For 9 crystals that contain calcium, the question is which one reaches a minimum direct gap of 1.34 eV within 0.20 eV. One candidate after another is calculated with PBE+D4, using CP2K 2026.2.

Known from earlier calculations, the volume per atom of the candidates is as follows.

```
candidate	structure	volume per atom (Å³)
CaCdF4	R-3m	13.8
CaCdI4	P2/m	37.5
CaCd2P2	P-3m1	22.2
Cs2CaH2Cl2	P4/mmm	32.4
CaCdAsI	Pmm2	37.8
Ca4Sb2O	I4/mmm	25.5
CaF2	fluorite	14.0
CaF2	rutile	16.5
CaCdCl4	P2/m	26.1
```

Previous results show a trend within crystals that contain calcium: a larger volume per atom mostly goes with a smaller minimum direct gap. The search uses this to choose. The search starts with CaCdCl4, whose minimum direct gap is found to be 3.72 eV. This is too high, so a crystal with a larger volume per atom comes next: CaCdI4, whose volume per atom is 37.5 Å³. It gives 2.37 eV. A larger volume per atom is needed after this high result, and CaCdAsI, at 37.8 Å³, is calculated next, giving 1.43 eV. That crystal meets the target of 1.34 eV, and the search stops here.